## Search among crystals with the spinel structure for a given lattice parameter a

Goal: among 15 crystals with the spinel structure, find one with a lattice parameter a of 9.01 Å within 0.10 Å. The lattice parameter a is computed with PET-OMat-S in UPET for one candidate after another. The mean atomic mass of each candidate is known in advance, as listed here.

| candidate | mean atomic mass (u) |
|---|---|
| HfFe2O4 | 50.6 |
| Sc2NiSe4 | 66.4 |
| Na2MoO4 | 29.4 |
| TiFe2O4 | 31.9 |
| CrGa2O4 | 36.5 |
| ZnAl2O4 | 26.2 |
| ZnIn2S4 | 60.5 |
| Al2NiO4 | 25.2 |
| In2CuO4 | 51.0 |
| Y2CdSe4 | 86.6 |
| V2CuS4 | 42.0 |
| Sc2MnSe4 | 65.8 |
| ZrFe2O4 | 38.1 |
| GeFe2O4 | 35.5 |
| MgCr2O4 | 27.5 |

Earlier results for crystals with the spinel structure show that those with a higher mean atomic mass mostly have a larger lattice parameter a. I used this to guide the choice. The first candidate is ZnAl2O4, with a lattice parameter a of 8.18 Å. Below the target, so next comes CrGa2O4, whose mean atomic mass is higher at 36.5 u. It gives 8.60 Å. The straight line through the last two results meets the target near a mean atomic mass of 46.6 u, so I ran HfFe2O4, whose mean atomic mass of 50.6 u is the closest left. It gives 8.86 Å. Linear estimate from the last two results: a mean atomic mass of about 58.7 u. Nearest remaining candidate: ZnIn2S4, with 60.5 u. Result: 10.74 Å. A straight line through the last two results puts the target at a mean atomic mass of about 51.4 u. Of the remaining candidates, In2CuO4 comes nearest (51.0 u), and it gives 9.05 Å. In2CuO4 meets the target with 9.05 Å, after five runs.